Searching crystals of space group Cm for a chosen formation energy

This example searches 8 crystals of space group Cm for a formation energy of -1.127 eV/atom, within 0.060 eV/atom. Using the unnamed code with r2SCAN+D3(BJ), we calculate the candidates one by one.

We start from the mean atomic mass, which is known for all candidates. It is listed here:

| candidate | mean atomic mass (u) |
|---|---|
| BiSb2AsS6 | 72 |
| Bi3SbTe2Se4 | 132 |
| NbW2S6 | 73 |
| V2W2Te3S5 | 84 |
| NbSnSeS3 | 64 |
| AlGa2InO6 | 38 |
| Ga3In3Te4Se2 | 102 |
| Zr2Hf3SeS9 | 72 |

In earlier results for crystals of space group Cm, the mean atomic mass and the formation energy have mostly risen together, so that a higher mean atomic mass usually means a higher formation energy. We follow this pattern when choosing the next candidate. The first candidate is AlGa2InO6, with a formation energy of -2.236 eV/atom. Below the target: a higher mean atomic mass is needed, and NbW2S6, at 73 u, gives -1.093 eV/atom. That is close enough to -1.127 eV/atom, and the search ends with this crystal.